Among 14 crystals that contain rubidium, we look for an effective hole mass of 0.8 mₑ, within 0.1 mₑ. One candidate at a time, PBEsol calculations in Quantum ESPRESSO give the effective hole mass.

The following table gives the minimum direct gap of the candidates, taken from earlier calculations.

```
candidate    structure  minimum direct gap (eV)
CsRb3CuIrC4       P3m1                    0.746
CsRbNiF6         F-43m                    1.846
Rb4HCl3         P4/mmm                    3.449
RbBr         CsCl type                    4.234
Rb2HgO2         I4/mmm                    2.239
Rb2SI3Br3          R3m                    0.941
RbBe2BO3F2         R32                    6.097
RbAgBr2          P-3m1                    2.164
Rb2TeBr6         Fm-3m                    2.124
CsRbTiI3Br3         C2                    0.742
RbAuSe            Cmcm                    1.956
RbLiTa2O6          R3m                    2.580
RbNaO           P4/nmm                    0.984
Rb2MoO4         spinel                    4.623
```

Earlier results for crystals that contain rubidium show that those with a larger minimum direct gap mostly have a larger effective hole mass. We use this to guide the choice.

1. First comes RbBr, with a result of 1.1 mₑ.
2. The result is too high. Next comes Rb4HCl3, whose minimum direct gap is smaller at 3.449 eV, and it yields 1.8 mₑ.
3. Rb4HCl3 moves the result away from the target, which shows the limits of the minimum direct gap as a guide. We need a lower result, so we take Rb2HgO2, with a smaller minimum direct gap of 2.239 eV. The calculation gives 2.1 mₑ.
4. Contrary to the rule of thumb, the value for Rb2HgO2 lies further off, so the minimum direct gap is not the whole story. Since the value is too high, we try CsRbTiI3Br3, which has a smaller minimum direct gap (0.742 eV). It gives 0.6 mₑ.
5. From the last two points, a straight line gave about 0.942 eV for the minimum direct gap at the target. Rb2SI3Br3, with 0.941 eV, was nearest among those left and gave 0.8 mₑ.

That makes this crystal the one we want, and we stop here.